We have 9 crystals that contain gold and want the one whose mean nearest-neighbour distance is 2.72 Å, within 0.03 Å. Each candidate gets its own PBE calculation in SIESTA, one after another. Each candidate's mean atomic mass is already available, as listed here:

| candidate | structure | mean atomic mass (u) |
|---|---|---|
| GaAuO2 | P6_3/mmc | 74.67 |
| In6AgAu | R-3m | 124.22 |
| AgAu | NiAs type | 152.42 |
| SrZrAu2Se4 | Imm2 | 111.08 |
| CdAu | NiAs type | 154.69 |
| AgAuF4 | I4/mcm | 63.47 |
| Fe4Co2AgAu | Pmmm | 80.76 |
| LuScAu2Sn2 | P-4m2 | 141.88 |
| InAuSn | P3m1 | 143.50 |

Among earlier results for crystals that contain gold, those with a higher mean atomic mass mostly have a larger mean nearest-neighbour distance, so that is what guides the choice here.

Beginning with In6AgAu, we get a mean nearest-neighbour distance of 2.98 Å. We're above the target, so we pick SrZrAu2Se4, whose mean atomic mass of 111.08 u is lower. That gives 2.70 Å. SrZrAu2Se4 comes out at 2.70 Å, which meets the target, and the search ends after two runs.